### Transverse strain of CuSeO4 (Cmcm) and the strain along [100] under uniaxial stress required for a given value

The task is to find the strain along [100] under uniaxial stress at which CuSeO4 (Cmcm) has a transverse strain of -0.3 %, to within 0.1 %. The answer is sought through PBEsol calculations in VASP. Only the settings -1.5, -0.75, +0.75 and +1.5 % may be used for the runs.

Starting at +1.5 %, one obtains -0.6 %.

The last value was too low, and a crystal that is stretched in one direction usually shrinks across it. Accordingly, -0.75 % is tried next and yields 0.3 %.

Linear estimation from the last two runs suggests +0.75 %. Taking the nearest available setting, +0.75 %, one obtains -0.3 %.

This falls within the tolerance of the target, so the search ends.